**Target change in volume per atom: candidates from cadmium-doped crystals**

Runs with MACE-MPA-0+D3(BJ) in MACE 0.3.16 are made on 14 cadmium-doped crystals, one candidate at a time, to find one with a change in volume per atom of 1.300 % to within 0.100 %.

For each candidate, the distance to the site's neighbours from previous calculations is listed below.

| candidate | crystal structure | defect | mean distance to neighbours (Å) |
|---|---|---|---|
| Al2Ga2AsP3 | Fmm2 | Cd-doped, cell of 32 atoms | 2.54 |
| KNa4Cl5 | R-3m | Cd-doped, cell of 30 atoms | 2.77 |
| RbAlF4 | P4/mbm | Cd-doped, cell of 24 atoms | 2.20 |
| ScAlGaN3 | P3m1 | Cd-doped, cell of 36 atoms | 2.22 |
| In3AgP2Se2 | P-4m2 | Cd-doped, cell of 32 atoms | 2.57 |
| GaInSeS | P-6m2 | Cd-doped, cell of 32 atoms | 2.61 |
| AlIn5P6 | Pm | Cd-doped, cell of 24 atoms | 2.55 |
| CuInS2 | P6_3/mmc | Cd-doped, cell of 32 atoms | 2.33 |
| ZnIn2SnAs4 | I-42m | Cd-doped, cell of 32 atoms | 2.64 |
| MgZn3Se2S2 | P3m1 | Cd-doped, cell of 32 atoms | 2.59 |
| AlGa3In2SbAs5 | Cm | Cd-doped, cell of 36 atoms | 2.67 |
| BiSBr | Pnma | Cd-doped, cell of 24 atoms | 2.73 |
| GaIn3O6 | R3 | Cd-doped, cell of 40 atoms | 2.28 |
| BaTiO3 | Amm2 | Cd-doped, cell of 40 atoms | 2.23 |

For cadmium-doped crystals, earlier data show a smaller change in volume per atom mostly accompanying a larger distance to the site's neighbours. That trend informs which candidate comes next.

The first candidate is Cd-doped RbAlF4, and its change in volume per atom comes out as 12.490 %.

That is too high, so a crystal with a larger distance to the site's neighbours is next: Cd-doped KNa4Cl5, whose distance to the site's neighbours is 2.77 Å. It gives 0.025 %.

The last two results, joined by a straight line, point to a distance to the site's neighbours of about 2.71 Å. Running Cd-doped BiSBr (2.73 Å), the nearest remaining, gives -0.548 %.

The result for Cd-doped BiSBr moved away from the target, against the rule of thumb, so distance to the site's neighbours is not all that counts. The search goes on. As the result is below the target, the next candidate should have a smaller distance to the site's neighbours. Cd-doped GaInSeS, at 2.61 Å, comes out at 2.009 %.

A straight line through the last two results puts the target at a distance to the site's neighbours of about 2.64 Å. Of those left, Cd-doped ZnIn2SnAs4 (2.64 Å) is nearest, and it gives 1.366 %.

That is the one. Five runs in all.